Among 9 crystals that contain boron, a crystal with an effective hole mass of 0.59 mₑ, within 0.05 mₑ, was sought by calculating the effective hole mass of one candidate after another with r2SCAN in VASP 6.6.1. The table below lists the candidates together with their band gap, taken from earlier calculations.

```
candidate             band gap (eV)
Na3BSe3 (C2/c)                 2.45
Al6GaBP8 (P1)                  1.66
RbZn2BCl2O3 (R32)              4.35
Sc3Al3Ga5BN12 (P31m)           2.69
KBH4 (F-43m)                   6.56
TlBO3 (R-3c)                   1.18
AlB2As3 (Imm2)                 0.82
In3BN4 (R-3m)                  0.58
Sc3Al3Ga2B4N12 (P3)            2.19
```

The choice was guided by earlier results for crystals that contain boron, in which a larger band gap usually accompanied a larger effective hole mass.

1. The search begins with TlBO3, which gives 1.38 mₑ.
2. The value being too high, the search turns to In3BN4, which has a smaller band gap (0.58 eV). Its calculated value is 0.57 mₑ.

Its result meets the target of 0.59 mₑ within the tolerance, which identifies it as the crystal sought.